Among 14 crystals of space group P-4m2, we look for one with a minimum direct gap of 0.8 eV within 0.1 eV, calculating the minimum direct gap with r2SCAN in GPAW 26.7.0 for one candidate at a time. A relaxation with PBE provides the crystal structures used here.

Each candidate comes with a known mean atomic mass, collected in the table below.

```
candidate  mean atomic mass (u)
ZrGeO4                    37.98
ZnCdSe2                   83.93
TaAlO4                    45.32
GaAlAs2                   61.64
GaAlSb2                   85.06
HfGeO4                    52.52
HfSnO4                    60.20
AlInP2                    50.94
Zr3HfO8                   48.35
MgZnSe2                   61.91
LuTaO4                    69.99
GaAlN2                    31.18
ZrHfO4                    55.62
MgZnS2                    38.45
```

Earlier results establish a rule that holds for crystals of space group P-4m2: as the mean atomic mass rises, the minimum direct gap mostly falls. This rule steers the search. We calculate HfSnO4 first and obtain 2.5 eV. We continue with ZnCdSe2, whose mean atomic mass is higher at 83.93 u, because the last result is too high. This yields 1.2 eV. This is too high, so we turn to a crystal with a higher mean atomic mass: GaAlSb2, with 85.06 u, which gives 0.8 eV. The result matches the target within the tolerance, which identifies this crystal as the one sought.